Target band gap of BaSrTiSnO6 (F-43m) reached through the biaxial strain in the (001) plane

The aim is a band gap of 3.317 eV for BaSrTiSnO6 (F-43m), within 0.006 eV. The biaxial strain in the (001) plane required is searched for with PBE in CP2K 2026.2. Relaxation of the structures had been carried out beforehand with LDA. No settings other than -4.5, -3, -1.5 and 0 % were considered in the runs.

Starting at 0 %, a value of 3.234 eV is obtained. The first run was made at the extreme setting and gave a value that is too low, so only settings on one side remain. The next run, at -3 %, gives 3.315 eV. The target of 3.317 eV is met within the tolerance, and the search is stopped.